**Search over the shear strain between [001] and [100] for a desired minimum direct gap of PbO (Pbcm)**

For PbO (Pbcm), the aim is a minimum direct gap of 2.074 eV within 0.004 eV. The shear strain between [001] and [100] is varied, and each setting is calculated with PBE+D3(BJ) in VASP. The available settings for this search are 0, +2.25, +4.5 and +6.75 %, so the answer has to be taken from these alone.

The initial setting is 0 %, and it gives 2.157 eV. With the first run at the extreme setting and its value too high, there is no room to move outward. The search proceeds with +2.25 % and obtains 2.147 eV.

The change was in the right direction but too small, so we go on to +4.5 % and obtain 2.122 eV. That moved in the right direction, though not far enough. Continuing to +6.75 % gives 2.074 eV. The search is therefore complete after four runs.